# Setting the share of W replaced by Fe to hit a target volume per atom for W (bcc)

I looked for the share of W replaced by Fe at which W (bcc) has a volume per atom of 15.772 Å³, within 0.200 Å³. The runs used PBEsol in VASP 6.6.1. We can only run it at 0, 25, 50, 75 and 100 %.

I started at 75 %. That gave 11.961 Å³. That is too low. One run doesn't tell which way to go, so I ran a second one at 25 %. It gave 14.605 Å³. From the last two runs, a linear estimate gives roughly 3 %. So I ran 0 %, the nearest setting. That gave 15.719 Å³. This lies within the tolerance of the target. The search took three runs.